## Tuning the mean nearest-neighbour distance of HfTaNb2N4 (Pmm2) by biaxial strain in the (001) plane

Which biaxial strain in the (001) plane gives HfTaNb2N4 (Pmm2) a mean nearest-neighbour distance of 2.173 Å, within 0.001 Å? Runs with LDA in VASP 6.6.1 settle it. Runs are possible only at the following settings: -1.5, -1, -0.5 and 0 %.

First run: 0 %, result 2.179 Å.
-1 % comes next, because stretching a crystal usually moves its atoms apart and the value so far is too high. It gives 2.170 Å.
A straight line through the last two runs reaches the target at about -0.67 %. The nearest available setting is -0.5 %, which gives 2.175 Å.
No available setting reaches 2.173 Å within the tolerance. The results for -1 % and -0.5 %, which are neighbours, enclose it. Of these, -0.5 % is closer, giving 2.175 Å. Drawing a straight line between them, the target is met near -0.70 %.